The question addressed here is which biaxial strain in the (001) plane gives W3MoTe2S6 (Pm) a mean nearest-neighbour distance of 2.446 Å, to within 0.001 Å. Runs are carried out with r2SCAN+D3(BJ) in VASP 6.6.1. The available runs are restricted to -0.75, 0, +0.75 and +1.5 %.

Starting at 0 % yields 2.450 Å.

The value so far is too high. Since stretching a crystal usually moves its atoms apart, the next setting lies on the side this indicates, and −0.75 % gives 2.446 Å. The result is within tolerance, which concludes the search.